This record addresses the following question: at which biaxial strain in the (001) plane does the density of NaGa4 (I4/mmm) reach 5.240 g/cm³, within 0.010 g/cm³? The answer is determined by calculations with PBEsol in GPAW 26.7.0. Results exist for the settings -3.6, -2.4, -1.2 and 0 % only. Intermediate settings were not computed.

The first run, at 0 %, gives 5.050 g/cm³. As stretching a crystal usually lowers its density, and the value obtained so far was too low, the search continued with −2.4 %. The result was 5.243 g/cm³. This value lies within the tolerance of the target, and the search stops after two runs.